The task: find, among 9 films that contain sulfur, a crystal whose electron affinity equals 3.54 eV to within 0.04 eV. LDA calculations in GPAW handle one candidate at a time. The structures come from a prior relaxation with HSE06.

From earlier calculations we already know the band gap of every candidate. The table collects these values.

```
candidate       crystal structure    film  band gap (eV)
ZnAlPS(11-20)                 R3m   9.6 Å            1.8
MgS(11-20)               wurtzite  18.1 Å            3.2
CdHgS2(100)                Pna2_1  10.8 Å            0.9
Sc2TeS2(010)                 Immm   7.6 Å            1.1
Cu2SiS3(110)               Cmc2_1  16.3 Å            1.4
Bi2SO2(001)                  Pnnm   9.5 Å            0.3
AgSbS(100)                   Pnma   6.2 Å            0.4
BeAg2SnS4(100)                I-4  14.1 Å            1.3
Ba2SrS3(010)                 Immm   9.3 Å            2.0
```

Among films that contain sulfur, a larger band gap mostly goes with a smaller electron affinity, according to earlier results. This guides our choice of candidates.

The search begins with Sc2TeS2(010) and obtains 4.56 eV. We need a larger band gap and take ZnAlPS(11-20), with 1.8 eV. It returns 4.21 eV. Fitting a straight line to the last two results places the target at a band gap of about 3.1 eV. MgS(11-20), at 3.2 eV, is the closest of those left, and its result is 3.56 eV. This meets the target 3.54 eV, so this crystal is the one we look for. The search ends after three runs.